The question to be answered is at which strain along [100] under uniaxial stress the density of Ba3ZrTi2O9 (Cmmm) reaches 5.980 g/cm³, within 0.005 g/cm³. It is answered by calculations with PBE in VASP. It is assumed that runs are possible at -1.6, -0.8, 0, +0.8 and +1.6 % and at no other settings.

A starting value of 5.955 g/cm³ is obtained at 0 %.

It is known that stretching a crystal usually lowers its density. With the current value too low, the setting is therefore moved to -0.8 %, and 5.981 g/cm³ is obtained.

The value of 5.981 g/cm³ at -0.8 % is close enough to 5.980 g/cm³, so no further runs are required.